Screening crystals that contain indium for a given band gap

Which of 9 crystals that contain indium has a band gap of 0.65 eV, within 0.06 eV? The band gap is calculated with MGGAC in VASP, one candidate at a time. Geometries come from a prior relaxation with r2SCAN. Already available for each candidate is its mean atomic mass, as follows.

```
candidate,structure,mean atomic mass (u)
Al2Ga2InAs5,Imm2,68.28
InAs,wurtzite,94.87
Al4InSb4P,I-4,74.08
Y2InCu3O6,C2/m,48.27
In2CdO4,spinel,58.01
InSb,zinc blende,118.29
Al2Ga2InP5,Imm2,46.31
Al2Ga2InN5,Imm2,37.83
InBi,zinc blende,161.90
```

Earlier results for crystals that contain indium link mean atomic mass and band gap: where the mean atomic mass is higher, the band gap is mostly smaller. This rule guides the search.

Calculated first, Al2Ga2InP5 gives a band gap of 2.16 eV. Since the value is too high, InSb follows, with its higher mean atomic mass of 118.29 u. The result is 1.06 eV. Too high, so the search moves to a higher mean atomic mass. InBi, at 161.90 u, gives 0.00 eV. No untried candidate has a mean atomic mass between 118.29 u and 161.90 u, which is where the results so far and the search rule put the wanted crystal. The search therefore stops. Its closest result was 1.06 eV, for InSb.